For SiGe2Pb (P3m1), the aim is a volume per atom of 26.46 Å³, within 0.06 Å³, and the quantity to be varied is the biaxial strain in the (0001) plane. The calculations were carried out at the PBE level in VASP. Calculations are, however, available only at -1.5, -0.75, 0, +0.75 and +1.5 %, so the answer must be drawn from these settings alone.

At +1.5 %, the calculation yields 27.67 Å³. Because stretching a crystal usually gives it more volume, a value that is too high indicates which side of the range to explore. The next run, at 0 %, yields 27.06 Å³. A linear estimate from the last two points places the target near -1.48 %, so the next run is at -1.5 %, the closest setting available. It gives 26.49 Å³. This agrees with the target of 26.46 Å³ to within the tolerance, and the search ends after three runs.